The question here is which pressure brings the density of Ga4SbN3 (P3m1) to 6.019 g/cm³, within 0.010 g/cm³. I ran rev-vdW-DF2 in VASP to find it. The available runs cover 0, 0.5, 1 and 2 GPa and nothing in between.

The first run, at 0 GPa, gives 5.941 g/cm³. With the value too low, I used what is known from physics: pressure raises the density. That pointed me to 1 GPa, and the run gave 6.039 g/cm³. The target lies between the results at 0 GPa and 1 GPa, so I run 0.5 GPa, between them. It gives 5.990 g/cm³. No available setting hits the target of 6.019 g/cm³ within the tolerance. It lies between the results of 0.5 GPa and 1 GPa, which are next to each other. Of these two, 1 GPa comes closest, giving 6.039 g/cm³. By a straight line between them, the target would be reached at about 0.80 GPa.